Which of 15 crystals that contain niobium has a mean nearest-neighbour distance of 1.79 Å, to within 0.02 Å? Candidates are calculated one after another with SevenNet-l3i5 in SevenNet.

The table below gives the known mean atomic mass for every candidate.

| candidate | structure | mean atomic mass (u) |
|---|---|---|
| Zr3HfNb2C3N3 | P31m | 59.7 |
| Nb8C5 | R-3m | 61.8 |
| Nb2Al3C4 | P6_3/mmc | 35.0 |
| Ba4TiNbSn2O12 | I4/mmm | 56.0 |
| Ti3NbN4 | Pm-3m | 36.6 |
| TiNbCo6 | P-6m2 | 61.8 |
| KLiNb2O6 | R3m | 32.8 |
| K2NbSbO6 | Amm2 | 38.9 |
| ScNbO4 | Cmmm | 33.6 |
| Na3NbO8 | I-42m | 24.2 |
| ZrNb3C2N2 | P-3m1 | 52.7 |
| Rb3NbO8 | I-42m | 39.8 |
| LaNbO4 | Pmc2_1 | 49.3 |
| YNbS2O2 | P-4m2 | 46.3 |
| NbRhIr2 | P4/mmm | 145.1 |

The search is guided by earlier results for crystals that contain niobium: in these, a higher mean atomic mass is mostly accompanied by a larger mean nearest-neighbour distance.

For the first candidate, Zr3HfNb2C3N3, the calculation yields 2.27 Å. That is too high, so the next candidate has a lower mean atomic mass: Na3NbO8, at 24.2 u. It gives 1.78 Å. The search ends with Na3NbO8, which gives 1.78 Å and thus lies within the tolerance. In all, two runs were made.